# Degree of spin polarisation near the Fermi level across crystals that contain molybdenum: locating a wanted value

Our target is a degree of spin polarisation near the Fermi level of 68.8 %, with a tolerance of 3.0 %, somewhere among 13 crystals that contain molybdenum. We calculate the candidates one by one with rVV10 in the unnamed code. The following table gives the known mean atomic mass of each candidate.

| candidate | mean atomic mass (u) |
|---|---|
| WMoSb2Cl2 (P-6m2) | 99.0 |
| MoSn2Se6 (C2/m) | 89.7 |
| VMoBr6 (P-31m) | 78.3 |
| Zr2MoSe6 (C2/m) | 83.6 |
| VMoCl6 (P-31m) | 44.9 |
| Pt2MoS6 (C2/m) | 75.4 |
| ZrMoSe4 (P2/m) | 83.8 |
| PtMoSe4 (P2/m) | 101.2 |
| IrMoSe4 (P2/m) | 100.7 |
| ReMoSe4 (P-6m2) | 99.7 |
| VMoI6 (P-31m) | 113.5 |
| WMoBi2Cl2 (P-6m2) | 128.1 |
| HfMoTe2Se2 (P2/m) | 114.6 |

Among crystals that contain molybdenum, a higher mean atomic mass has mostly gone with a lower degree of spin polarisation near the Fermi level in earlier results, and the search uses this to choose the next candidate.

The search begins with Zr2MoSe6, whose degree of spin polarisation near the Fermi level is 25.4 %.

Since the value is too low, we pick Pt2MoS6, whose mean atomic mass is lower at 75.4 u. The calculation gives 68.9 %.

That settles it after two runs: this crystal is the one we were looking for.